The transverse speed of sound of crystals of three elements: locating a match

We search among 14 crystals of three elements for one with a transverse speed of sound of 2.51 km/s within 0.10 km/s, computing one candidate after the other with PBEsol in the unnamed plane-wave code.

The table below lists the mean nearest-neighbour distance for each candidate, taken from earlier calculations.

```json
[
  {"candidate": "MgTiO3 (R3c)", "mean nearest-neighbour distance (Å)": 1.888},
  {"candidate": "AgSbS (Pnma)", "mean nearest-neighbour distance (Å)": 2.462},
  {"candidate": "Ge3Sn2C (P3m1)", "mean nearest-neighbour distance (Å)": 2.293},
  {"candidate": "GaB5P6 (P31m)", "mean nearest-neighbour distance (Å)": 1.994},
  {"candidate": "YNi2Si2 (I4/mmm)", "mean nearest-neighbour distance (Å)": 2.428},
  {"candidate": "Ta3MoN2 (P3m1)", "mean nearest-neighbour distance (Å)": 2.138},
  {"candidate": "Ga5BP6 (Cm)", "mean nearest-neighbour distance (Å)": 2.189},
  {"candidate": "Ca2MgSe3 (Cc)", "mean nearest-neighbour distance (Å)": 2.655},
  {"candidate": "Y3ScO (Pm-3m)", "mean nearest-neighbour distance (Å)": 2.599},
  {"candidate": "Mg6SeS5 (P-62m)", "mean nearest-neighbour distance (Å)": 2.583},
  {"candidate": "AgInTe2 (R3m)", "mean nearest-neighbour distance (Å)": 2.738},
  {"candidate": "SnSiO4 (C2)", "mean nearest-neighbour distance (Å)": 1.756},
  {"candidate": "InCuPd2 (P3m1)", "mean nearest-neighbour distance (Å)": 2.657},
  {"candidate": "CaHgO2 (R-3m)", "mean nearest-neighbour distance (Å)": 2.057}
]
```

Earlier results on crystals of three elements guide the search. In that group, crystals whose mean nearest-neighbour distance is larger mostly have a lower transverse speed of sound.

A first calculation for YNi2Si2 yields 3.54 km/s.

We need a larger mean nearest-neighbour distance and take Ca2MgSe3, with 2.655 Å. It returns 1.41 km/s.

A linear estimate from the last two results suggests a mean nearest-neighbour distance of roughly 2.538 Å. The closest remaining candidate is Mg6SeS5 (2.583 Å), which yields 3.84 km/s.

Fitting a straight line to the last two results places the target at a mean nearest-neighbour distance of about 2.622 Å. Y3ScO, at 2.599 Å, is the closest of those left, and its result is 2.49 km/s.

That matches the target 2.51 km/s within the tolerance, and the search stops at this crystal after four runs.